# Finding the strain along [010] under uniaxial stress that gives AlCu2Sn3 (Fmm2) a target mean nearest-neighbour distance

Using r2SCAN in the unnamed plane-wave code, we looked for the strain along [010] under uniaxial stress at which the mean nearest-neighbour distance of AlCu2Sn3 (Fmm2) equals 2.7360 Å to within 0.0010 Å. Runs are only possible at the following settings: -3.6, -2.4, -1.2 and 0 %.

The search begins at -3.6 %, where the value is 2.7340 Å. Our current value is too low. Physics points the way here: stretching a crystal usually moves its atoms apart. Following that, we moved to -1.2 % and obtained 2.7411 Å. A linear estimate based on the last two runs suggests about -2.9 %, so the next run is at -2.4 %, which comes out at 2.7395 Å. We have to stop here without a match. The settings -3.6 % and -2.4 % sit next to each other, and their results bracket the target of 2.7360 Å, but both miss it by more than the tolerance allows. The better one is -3.6 %, at 2.7340 Å, and a straight line between them crosses the target near -3.2 %.

Here is the full list of runs from this page, kept in the order we ran them.

```json
[
  {"strain (%)": -3.6, "mean nearest-neighbour distance (Å)": 2.7340},
  {"strain (%)": -1.2, "mean nearest-neighbour distance (Å)": 2.7411},
  {"strain (%)": -2.4, "mean nearest-neighbour distance (Å)": 2.7395}
]
```